The task is to find the thickness of a film with (11-20) faces at which Cu3AgPt (R3m) has a surface energy of 1.757 J/m², allowing a deviation of 0.006 J/m². To do so, we perform calculations with EAM in LAMMPS 22 Jul 2025. In the present case, a calculation can be run at 4.1, 5.5, 6.8 and 8.2 Å only.

To begin with, we try 4.1 Å, and the result is 1.852 J/m².

Since the first run sat at the edge of the available settings and its value was too high, the remaining settings all lie on one side. Of these, 5.5 Å is tried next and gives 1.753 J/m².

This lies within the tolerance, and we stop the search at this point.